This search runs through 10 crystals that contain silicon, one calculation at a time, until one has a mean nearest-neighbour distance of 1.80 Å, within 0.03 Å. All calculations use optB88-vdW in CP2K.

The following table shows the mean atomic mass of each candidate, a property available before the search begins.

| candidate | structure | mean atomic mass (u) |
|---|---|---|
| LiPdSi2 | Cmcm | 42 |
| ZrNb2RuSi4 | Pm | 61 |
| W2MoSi6 | C222 | 70 |
| Ca3LaSi8 | P-4m2 | 40 |
| Si3GeO8 | P2/m | 24 |
| SiCN2 | Pmn2_1 | 17 |
| Si3Ge2C5 | P3m1 | 29 |
| Si5Ge | P3m1 | 36 |
| SiGe3SnPbN8 | Pm | 49 |
| ZrSi | Pnma | 60 |

The choice of candidates is guided by what earlier results show for crystals that contain silicon: a higher mean atomic mass usually comes with a larger mean nearest-neighbour distance.

For SiCN2, tried first, the mean nearest-neighbour distance is 1.55 Å. To bring the value up toward the target, we take Si3Ge2C5, with a higher mean atomic mass of 29 u. Its result is 1.92 Å. A linear estimate from the two latest results suggests a mean atomic mass of roughly 25 u. Among those not yet tried, Si3GeO8 is nearest, with 24 u. Its result is 1.80 Å. The target of 1.80 Å has now been reached closely enough, and this crystal ends the search after three runs.